Searching crystals of the CdI2 type for a chosen net spin moment per atom

We have 8 crystals of the CdI2 type and want one whose net spin moment per atom is 0.14 μB, plus or minus 0.03 μB. One candidate at a time, we calculate it with PBE+D3(BJ) in VASP 6.6.1.

Earlier calculations give us the volume per atom for each candidate. They are collected here:

| candidate | volume per atom (Å³) |
|---|---|
| CrBr2 | 24.7 |
| VCl2 | 21.1 |
| VBr2 | 24.9 |
| VI2 | 30.7 |
| RuS2 | 16.1 |
| VTe2 | 23.4 |
| CuCl2 | 19.6 |
| VO2 | 10.8 |

So for crystals of the CdI2 type, the earlier results suggest a rule: when the volume per atom is larger, the net spin moment per atom is mostly larger too. We use that to pick candidates.

1. The first candidate is VI2, which gives 1.00 μB.
2. Too high. We go to a smaller volume per atom and take CuCl2, whose volume per atom is 19.6 Å³. That gives 0.33 μB.
3. Using a straight line through the two latest results, we'd want a volume per atom of about 16.5 Å³. Among those left, RuS2 is nearest at 16.1 Å³, and its result is 0.15 μB.

Since the result is within the tolerance of the target value, this is the crystal we wanted.